The question is at which share of Ca replaced by Mg the lattice parameter c of CaCN2 (R-3m) reaches 5.26 Å, within 0.01 Å. Calculations with PET-OMAD-S in UPET 0.3.1 are used to answer it. Only the settings 0, 33.3, 66.7 and 100 % were available for the calculations.

At 0 %, the result was 5.34 Å. Because the first run was made at the extreme setting and its result was too high, the search can proceed in one direction only. The run at 33.3 % followed and gave 5.26 Å. This result falls within the accepted tolerance around the target of 5.26 Å. No further setting was tested.